Task: which of 11 crystals of space group P3m1 has a maximum zone-centre phonon frequency without LO shift of 733 cm⁻¹, within 20 cm⁻¹? We calculate the maximum zone-centre phonon frequency without LO shift with LDA in VASP, one candidate at a time. Here is the volume per atom for each candidate, taken from earlier calculations.

```
candidate  volume per atom (Å³)
LuScO3                     11.2
Cd2TeSe                    30.2
B6Sb5P                     16.6
Zn2TeSe                    24.4
CaZnSeS                    25.0
Y2Al3GaN6                  10.3
ZnHgS2                     21.6
BaAlSiH                    19.8
Al6As5N                    20.3
SiGe2Sn                    24.2
MgZn2O3                    11.4
```

Among crystals of space group P3m1, the maximum zone-centre phonon frequency without LO shift is mostly lower where the volume per atom is larger. This is known from earlier results. We choose candidates with it in mind.

1. Candidate 1 is ZnHgS2. We get a maximum zone-centre phonon frequency without LO shift of 338 cm⁻¹.
2. The result is too low, so we go to a smaller volume per atom. The next candidate is MgZn2O3 (volume per atom 11.4 Å³). We get 605 cm⁻¹.
3. This falls short. We try Y2Al3GaN6, with a smaller volume per atom of 10.3 Å³. It gives 722 cm⁻¹.

So this crystal is the one we wanted. We stop.